The task is to find the biaxial strain in the (001) plane at which MgSb2O6 (P4_2/mnm) has a density of 6.01 g/cm³, to within 0.02 g/cm³. The calculations use PET-OMat-S+D3(BJ) in UPET. We can only run the calculation at the following settings: -1.5, 0, +1.5 and +3 %.

We begin with 0 %, which gives 5.87 g/cm³.

So far the result is too low. We know that stretching a crystal usually lowers its density, and this tells us which side to move to. The next setting is -1.5 %, and it gives 6.00 g/cm³. That is within the tolerance, and the search ends here.